Minimum direct gap as a selection criterion for films with (11-20) faces

A crystal is sought among 12 films with (11-20) faces whose minimum direct gap lies within 0.1 eV of 0.8 eV. The candidates are calculated in turn with PBE, run in VASP 6.6.1.

The mean nearest-neighbour distance of each candidate is known from earlier calculations and is listed below.

| candidate | crystal structure | film | mean nearest-neighbour distance (Å) |
|---|---|---|---|
| MgBeO2(11-20) | P3m1 | 4.5 Å | 1.6659 |
| Sn2TeSe(11-20) | R-3m | 8.8 Å | 2.8545 |
| ZnCdTeSe(11-20) | R3m | 6.6 Å | 2.5392 |
| GaInAsN(11-20) | R3m | 5.6 Å | 2.1764 |
| Ga4CdAs4Se(11-20) | R3m | 6.2 Å | 2.4825 |
| RbAsF6(11-20) | R-3 | 11.7 Å | 1.9307 |
| CdZnS2(11-20) | P3m1 | 6.0 Å | 2.3567 |
| Al5Ga5As6P4(11-20) | – | 10 Å, P at the surface | 2.4205 |
| Al4Sb2AsP(11-20) | R3m | 4.2 Å | 2.4675 |
| TlBiS2(11-20) | R-3m | 8.3 Å | 2.7215 |
| CsBiF6(11-20) | R-3 | 12.4 Å | 2.1749 |
| CuAgCl2(11-20) | P3m1 | 3.9 Å | 2.2790 |

For films with (11-20) faces, earlier results suggest that a larger mean nearest-neighbour distance usually comes with a smaller minimum direct gap, so the choice follows that trend. For CsBiF6(11-20), chosen first, the result is 2.9 eV. The last value is too high. Choosing a larger mean nearest-neighbour distance leads to TlBiS2(11-20), with a mean nearest-neighbour distance of 2.7215 Å, which gives 1.7 eV. Since the value exceeds the target, we turn to a crystal with a larger mean nearest-neighbour distance, Sn2TeSe(11-20) (2.8545 Å). Its result is 0.8 eV. Its result lies within the tolerance, so this is the crystal that was looked for.